## Determination of the biaxial strain in the (001) plane that sets the mean nearest-neighbour distance of Sr2TiSnO6 (I4/m)

This search looks for the biaxial strain in the (001) plane that gives Sr2TiSnO6 (I4/m) a mean nearest-neighbour distance of 2.1272 Å, allowing 0.0020 Å. All runs are done in VASP 6.6.1 with PBE. The settings at which a run can be performed are -2.4, -1.2, 0, +1.2 and +2.4 %, and no intermediate values are available.

Run 1 is made at 0 %. Result: 2.1172 Å. +1.2 % is chosen next because the value so far is too low and stretching a crystal usually moves its atoms apart. It gives 2.1226 Å. Fitting a straight line to the last two results puts the target near +2.2 %. The run is made at +2.4 %, the nearest available setting, and gives 2.1286 Å. This meets the target of 2.1272 Å: at +2.4 % the value is 2.1286 Å. The search took three runs.

For reference, the runs described above are listed below in order of execution.

<table>
<tr><th>strain (%)</th><th>mean nearest-neighbour distance (Å)</th></tr>
<tr><td>0</td><td>2.1172</td></tr>
<tr><td>1.2</td><td>2.1226</td></tr>
<tr><td>2.4</td><td>2.1286</td></tr>
</table>